For SiC (zinc blende), we vary the shear strain ε_xy until the energy above the undeformed crystal matches 1.2 meV/atom to within 0.3 meV/atom, calculated with PBEsol in the unnamed code. Runs can be carried out only at +0.29, +0.57, +0.86, +1.14, +1.43, +1.71 and +2 %, with no intermediate settings.

At +1.43 %, the initial calculation yields 6.4 meV/atom.

The value obtained so far is too high. It is known that the energy rises as the crystal is deformed further, so the search moves to +0.57 % and obtains 1.0 meV/atom.

This value falls inside the tolerance, which concludes the search.